Which of 11 films that contain ruthenium has a density of states near the Fermi level of 0.423 states/eV per atom, within 0.040 states/eV per atom? We calculate the density of states near the Fermi level one candidate at a time with PBEsol in VASP 6.6.1. For each candidate, the mean nearest-neighbour distance has already been calculated, and these values are collected in the following table.

| candidate | crystal structure | film | mean nearest-neighbour distance (Å) |
|---|---|---|---|
| RuSn2(101) | I4/mcm | 6.4 Å | 2.67 |
| Co3IrRu2(100) | – | 9 Å, Ir at the surface | 2.46 |
| Ru3W3Se2O10(100) | – | 10 Å, Se at the surface | 1.99 |
| Nb2PtRu(110) | P4/mmm | 6.0 Å | 2.66 |
| RuSi(110) | CsCl type | 8.2 Å | 2.47 |
| PtRu(100) | Pmn2_1 | 6.8 Å | 2.56 |
| TiNbRu2(110) | Heusler | 8.7 Å | 2.60 |
| RuO2(001) | rutile | 10.8 Å | 1.90 |
| Ru3W3S2O10(100) | – | 10 Å, S at the surface | 1.97 |
| Ti2AlRu(110) | P4/mmm | 4.4 Å | 2.55 |
| Al3Ni2Ru(100) | Cmmm | 4.0 Å | 2.49 |

Among films that contain ruthenium, a larger mean nearest-neighbour distance has mostly gone with a higher density of states near the Fermi level in earlier results, which helped direct the search.

1. The first calculation, for PtRu(100), yields 1.477 states/eV per atom.
2. With the result too high, the search moves to RuO2(001), whose mean nearest-neighbour distance of 1.90 Å is smaller, and obtains 0.435 states/eV per atom.

This crystal therefore meets the target of 0.423 states/eV per atom, which completes the search after two runs.